### Volume per atom of WMoSe2S2 (P-6m2) as a function of biaxial strain in the (0001) plane

The biaxial strain in the (0001) plane at which the volume per atom of WMoSe2S2 (P-6m2) equals 18.94 Å³, to within 0.06 Å³, is found by calculations in VASP 6.6.1 with PBE+D3(BJ). Admissible settings: 0, +1, +2 and +3 %. No intermediate values can be computed.

Starting at 0 % gives 18.51 Å³. The last result is too low, and stretching a crystal usually gives it more volume. Accordingly, +2 % is tried next. It yields 19.13 Å³. The linear estimate from the last two runs is about +1.4 %. The next run is at the nearest setting, +1 %, and gives 18.82 Å³. The search ends without a match. The neighbouring settings +1 % and +2 % give results on either side of 18.94 Å³, and both lie outside the tolerance. The nearer of the two is +1 % (18.82 Å³). Linear interpolation places the target at about +1.4 %.